Question: at which strain along [110] under uniaxial stress does the uniaxial stress of Hf2SiSnO8 (I-4m2) reach -3.314 GPa, within 0.300 GPa? Calculations with r2SCAN in the unnamed plane-wave code answer it. Calculations can be done at -2.4, -1.2, +1.2 and +2.4 % and at no other settings.

The first run, at +1.2 %, gives 1.673 GPa. The current result is too high. This points to -1.2 %, because more stretching needs more tensile stress, and the run at -1.2 % gives -1.607 GPa.

Drawing a straight line through the last two results puts the target near -2.4 %. The closest available setting is -2.4 %, which gives -3.164 GPa. That is close enough to the target of -3.314 GPa, and the search stops after three runs.